Calculations with PET-OMat-S in UPET are used to search 14 crystals of space group P-6m2 that contain germanium for one with a maximum zone-centre phonon frequency without LO shift of 412 cm⁻¹, within 10 cm⁻¹. Only one candidate is calculated at a time. Earlier calculations give the volume per atom of the candidates, which is tabulated below.

| candidate | volume per atom (Å³) |
|---|---|
| Ti2VCo2Ge | 13.638 |
| TaNi6Si3Ge3 | 12.729 |
| HfPd6Si3Ge3 | 16.165 |
| Cr3Fe3Ge2 | 12.126 |
| TiNi6SiGe5 | 13.098 |
| Pd3Ge2 | 16.946 |
| TiCo6Si2Ge4 | 12.550 |
| Zn3Ge3B2C2 | 13.270 |
| TiPd6Si3Ge3 | 16.056 |
| MnGa2GeO6 | 11.475 |
| ZrPd6Si3Ge3 | 16.226 |
| MgGeN2 | 11.387 |
| SrAlGe | 25.765 |
| TiNi6Si3Ge3 | 12.669 |

Earlier results for crystals of space group P-6m2 that contain germanium show a tendency for a larger volume per atom to go with a lower maximum zone-centre phonon frequency without LO shift, and this tendency guides the search.

The first candidate is ZrPd6Si3Ge3, and its maximum zone-centre phonon frequency without LO shift is found to be 385 cm⁻¹.

This is too low, so a crystal with a smaller volume per atom is taken next: TiPd6Si3Ge3, whose volume per atom is 16.056 Å³. It gives 369 cm⁻¹.

The result for TiPd6Si3Ge3 has moved away from the target, contrary to the rule of thumb, so the volume per atom is evidently not all that matters. The search is nevertheless continued. As the result is too low, Ti2VCo2Ge is taken next, its volume per atom of 13.638 Å³ being smaller. The calculation gives 322 cm⁻¹.

The rule of thumb is not followed by Ti2VCo2Ge, whose result lies further from the target. Factors other than the volume per atom must therefore play a part, and the search is continued. As the result is too low, MgGeN2 is taken next, its volume per atom of 11.387 Å³ being smaller. The calculation gives 621 cm⁻¹.

The linear estimate from the last two results is a volume per atom of about 12.960 Å³. Since TiNi6SiGe5, at 13.098 Å³, is the closest candidate remaining, it is calculated next, giving 400 cm⁻¹.

Since the result falls short of the target, the next candidate should have a smaller volume per atom. TaNi6Si3Ge3 is chosen (12.729 Å³), and 404 cm⁻¹ is obtained.

This crystal meets the target within the tolerance, and no further candidates are examined after six runs.